# Crystals that contain zinc: which one has the wanted Drude plasma energy

The target is a Drude plasma energy of 9.83 eV, with a tolerance of 0.30 eV. There are 11 crystals that contain zinc to choose from. Each Drude plasma energy comes from an r2SCAN calculation in the unnamed code. Previously calculated values of the volume per atom are shown below. Each row is one candidate.

```json
[
  {"candidate": "YZn", "structure": "CsCl type", "volume per atom (Å³)": 22.67},
  {"candidate": "Zn2Au", "structure": "antifluorite", "volume per atom (Å³)": 18.18},
  {"candidate": "ZnPt3", "structure": "Cu3Au type", "volume per atom (Å³)": 14.78},
  {"candidate": "BaZnSi", "structure": "P6_3/mmc", "volume per atom (Å³)": 26.90},
  {"candidate": "LaZnSi", "structure": "P6_3/mmc", "volume per atom (Å³)": 22.53},
  {"candidate": "Sr3ZnO", "structure": "Pm-3m", "volume per atom (Å³)": 27.45},
  {"candidate": "ZnCu", "structure": "Pmma", "volume per atom (Å³)": 12.45},
  {"candidate": "BaZn2Ni", "structure": "R3m", "volume per atom (Å³)": 22.49},
  {"candidate": "BaZn", "structure": "CsCl type", "volume per atom (Å³)": 33.96},
  {"candidate": "Li2ZnAl", "structure": "F-43m", "volume per atom (Å³)": 14.72},
  {"candidate": "ZnCu", "structure": "CsCl type", "volume per atom (Å³)": 12.44}
]
```

Candidates are chosen with one trend in mind. In earlier results for crystals that contain zinc, those with a larger volume per atom mostly show a lower Drude plasma energy.

Candidate one is BaZn. Its calculated Drude plasma energy is 4.96 eV.

The last result is too low. A smaller volume per atom should help, so LaZnSi (22.53 Å³) is calculated. It gives 3.42 eV.

The result for LaZnSi moved away from the target, against the rule of thumb. So the volume per atom is not all that counts. The search goes on. Being below the target, the result points to a smaller volume per atom. For ZnCu (CsCl type) (volume per atom 12.44 Å³), the calculation gave 9.89 eV.

The result is within the tolerance of the target. This crystal is the answer, found after three runs.